Debye temperature among crystals that contain selenium

Calculations with r2SCAN in VASP are made, one candidate after another, to find which of 13 crystals that contain selenium reaches a Debye temperature of 369 K within 7 K. Listed below is the volume per atom of each candidate, as found in earlier calculations.

```
candidate	structure	volume per atom (Å³)
Sn2SeO3	R-3m	17.1
GaInCu2Se4	I-4	23.2
YSe	rock salt	23.9
GaAgHg2SeS3	Cm	24.6
Cd2SeS	Pmn2_1	27.1
MgCd2Te2Se	P3m1	32.4
Cd4TeSeS2	Amm2	28.6
BaSe	rock salt	37.1
Pt4Se3S	Pm-3m	17.6
LaTlSe2	R-3m	32.3
SrSe	rock salt	30.9
VSe	Cmcm	18.5
Bi2SeO2	I4/mmm	18.7
```

For crystals that contain selenium, previous results indicate that the Debye temperature is mostly lower where the volume per atom is larger. The choice of the next candidate is based on this trend.

The search begins with SrSe. Its Debye temperature is calculated to be 272 K.

A smaller volume per atom is called for, as the last value was too low. For GaInCu2Se4, with a volume per atom of 23.2 Å³, the calculation gives 256 K.

For GaInCu2Se4, the value departs from the target rather than approaching it, which shows that the volume per atom is not all that matters. The search goes on. Since the value is too low, Sn2SeO3 is calculated next, its volume per atom (17.1 Å³) being smaller. The result is 365 K.

The search thus ends with this crystal, whose value matches the target of 369 K within the tolerance.